Finding the biaxial strain in the (110) plane at which TiRe2Mo (Heusler) reaches the wanted mean nearest-neighbour distance

Goal: the biaxial strain in the (110) plane at which the mean nearest-neighbour distance of TiRe2Mo (Heusler) reaches 2.6237 Å, within 0.0040 Å. Calculations with PBE in the unnamed plane-wave code answer this. Runs are possible only at -3, -2, -1 and 0 %.

The first run, at −1 %, gives 2.6785 Å. The value so far is too high. Since stretching a crystal usually moves its atoms apart, the next run used −2 %, which gave 2.6511 Å. By a straight line through the last two points, the target lies near −3.0 %. At −3 %, the closest available, the result is 2.6237 Å. The result meets the target of 2.6237 Å within tolerance, and the search is complete.

All runs described above, in the order made:

| strain (%) | mean nearest-neighbour distance (Å) |
|---|---|
| −1 | 2.6785 |
| −2 | 2.6511 |
| −3 | 2.6237 |